The search covers 11 crystals of two elements. The goal is a density of 5.17 g/cm³, within 0.40 g/cm³. Each candidate is calculated in turn with SevenNet-l3i5 in SevenNet 0.13.0.

The mean atomic mass of each candidate is listed below. These values are already known.

```
candidate	structure	mean atomic mass (u)
SnTe	rock salt	123.16
MoP2	C2/m	52.63
HfSe2	I4_1/amd	112.14
CrN	P6_3mc	33.00
SiPb	CsCl type	117.64
NdB6	Pm-3m	29.87
SiC3	P3m1	16.03
WN	WC type	98.92
CoPd	P4/mmm	82.68
TiW5	Cmmm	161.18
TaMo4	Fmmm	112.95
```

Earlier results on crystals of two elements give a trend. Where the mean atomic mass is higher, the density is mostly higher. The choice of candidate follows it.

The first calculation, for SiPb, gives 8.15 g/cm³. Since this exceeds the target, the search moves to a lower mean atomic mass. CoPd has 82.68 u and gives 10.17 g/cm³. CoPd moved the result the wrong way despite its mean atomic mass. The mean atomic mass does not decide everything. The search continues. Since the result lies above the target, I pick NdB6, whose mean atomic mass is lower at 29.87 u. It gives 4.91 g/cm³. This crystal meets the target of 5.17 g/cm³. The search stops here.